Search among crystals that contain nitrogen for a given minimum direct gap

The question is which of 11 crystals that contain nitrogen reaches a minimum direct gap of 3.13 eV, with a tolerance of 0.20 eV. Candidates are calculated individually with PW91 in FLEUR. Geometries come from a prior relaxation with PBEsol.

Known values of mean atomic mass for all candidates are listed here.

```
candidate  structure  mean atomic mass (u)
ScInN2          P3m1                  46.9
InAlN2         P-4m2                  42.5
BN          wurtzite                  12.4
Sc3AlN4         R-3m                  27.2
YGa2InN4       P-42m                  49.9
GaAl3N4         P3m1                  25.8
AlN        NiAs type                  20.5
YGaN2           R-3m                  46.7
AlGaIn2N4         Cm                  47.8
YAlN2         P4/mmm                  36.0
ScGa2InN4      P-42m                  44.4
```

The candidates are crystals that contain nitrogen. For such crystals that contain nitrogen, earlier results link a higher mean atomic mass with a smaller minimum direct gap in most cases. The choice relies on this link.

The first candidate is AlN, with a minimum direct gap of 5.13 eV. Above target. Next is YAlN2, chosen for its higher mean atomic mass (36.0 u), with the result 0.53 eV. Fitting a straight line to the last two points gives a target mean atomic mass near 27.2 u. Sc3AlN4, with 27.2 u, is the nearest candidate left and gives 1.51 eV. The value falls short of the target, so the search moves to a lower mean atomic mass. GaAl3N4, at 25.8 u, gives 3.37 eV. No remaining candidate has a mean atomic mass between 25.8 u and 27.2 u, which is where the results and the search rule place the wanted crystal. The search therefore ends without a match after four runs. Of the crystals computed, GaAl3N4 came closest, with 3.37 eV.